Picking a candidate from crystals that contain sulfur with a given formation energy

To find which of 12 crystals that contain sulfur has a formation energy of -1.9167 eV/atom within 0.0500 eV/atom, I calculated the formation energy for one candidate at a time with PBEsol in Quantum ESPRESSO 7.5. Here are the volumes per atom of the candidates, taken from calculations done before:

| candidate | volume per atom (Å³) |
|---|---|
| Zr2HfTiS6O2 (C2) | 21.32 |
| ScAgS2 (P3m1) | 20.05 |
| ScRhS (half-Heusler) | 16.67 |
| Cd2HgSeS2 (Imm2) | 26.11 |
| Pb2SeSO6 (Pm) | 15.02 |
| MnPb2S3 (C2/m) | 22.20 |
| Hf2SO (P-6m2) | 14.10 |
| Cd8Te4SeS3 (P3m1) | 29.84 |
| Ti2SN2 (Cmc2_1) | 17.65 |
| Cd5HgS6 (Pm) | 24.93 |
| Li5PS4Cl2 (Amm2) | 18.06 |
| Rb4RuS4 (P-43m) | 31.34 |

Looking at earlier results for crystals that contain sulfur, the ones with a larger volume per atom mostly show a higher formation energy, so the volume per atom serves as a guide in the choice.

Starting with MnPb2S3, the result is -0.4889 eV/atom. We are above the target, so I chose Hf2SO, which has a smaller volume per atom (14.10 Å³). The calculation gives -1.9127 eV/atom. So this crystal is the one, found after two runs.